Which of 11 crystals that contain nitrogen has a Young's modulus of 116.1 GPa, within 20.0 GPa? We calculate the Young's modulus with PET-OMAD-S in UPET, one candidate at a time. From earlier calculations, each candidate has the following volume per atom:

| candidate | structure | volume per atom (Å³) |
|---|---|---|
| AlIn7N8 | Pm | 14.83 |
| SrHfC3N6 | R3 | 15.93 |
| Mg4HfSi2SnN8 | P1 | 12.12 |
| ZrNbN2 | Pmm2 | 11.32 |
| Ga2In3N5 | R3m | 13.86 |
| Ta2Nb2VN5 | P-6m2 | 10.24 |
| ZrHfNbN3 | Imm2 | 11.23 |
| ZnH4SeN2 | P2_1 | 10.90 |
| Si5PbN8 | F-43m | 9.34 |
| YSc2In3N6 | I4mm | 12.43 |
| HfNb3N4 | P-6m2 | 10.66 |

Earlier results for crystals that contain nitrogen show that those with a larger volume per atom mostly have a lower Young's modulus. We use this to guide the choice. We begin the search with ZnH4SeN2 and obtain 40.2 GPa. We need a higher value, so we choose Si5PbN8, with a smaller volume per atom of 9.34 Å³. Its result is 427.2 GPa. Joining the last two results with a straight line, we expect the target near a volume per atom of 10.59 Å³. The nearest candidate left is HfNb3N4, with 10.66 Å³. It yields 385.8 GPa. After three runs, we stop the search. The rule and the results point to a volume per atom between 10.66 Å³ and 10.90 Å³, and no candidate we have not yet tried lies in that window. ZnH4SeN2 comes closest, with 40.2 GPa.